## Screening crystals that contain nickel by mean nearest-neighbour distance

We look for a crystal among 10 crystals that contain nickel with a mean nearest-neighbour distance of 2.674 Å. A deviation of up to 0.010 Å is accepted. Each candidate is calculated separately with the unnamed code at the r2SCAN level. We list the mean atomic mass of each candidate, which is already known.

```
candidate	structure	mean atomic mass (u)
Zr2NiPdSn2	P-4m2	97
NiPd	Fd-3m	83
NiSi	P2_13	43
Al4Ni3Ag	Cmmm	49
Al5Ni2Cu3	Cm	44
Hf6Co3NiSi6	Cm	92
NiAu5Sn6	R-3	146
In2NiCuAg4	Pmm2	98
CoNi3Cu2Sn6	P-3m1	90
NbAl2Ni	Heusler	51
```

The choice is guided by earlier results for crystals that contain nickel. They show that a higher mean atomic mass mostly comes with a larger mean nearest-neighbour distance.

1. The first candidate is Al4Ni3Ag. Its mean nearest-neighbour distance comes out as 2.525 Å.
2. Too low. We move to a higher mean atomic mass and try NiPd (83 u). The result is 2.642 Å.
3. The last two results suggest, by a straight line, a mean atomic mass of about 92 u. Among those left, Hf6Co3NiSi6 is nearest with 92 u. It yields 2.433 Å.
4. The rule of thumb fails for Hf6Co3NiSi6. Its result moved away from the target, so the mean atomic mass is not the whole story. Since the value is too low, we look for a higher mean atomic mass. In2NiCuAg4 has 98 u. It gives 2.779 Å.
5. The result is above the target. The next candidate should have a lower mean atomic mass. We take Zr2NiPdSn2, whose mean atomic mass is 97 u, and get 2.678 Å.

The result is close enough to the target. So this crystal is the one we wanted.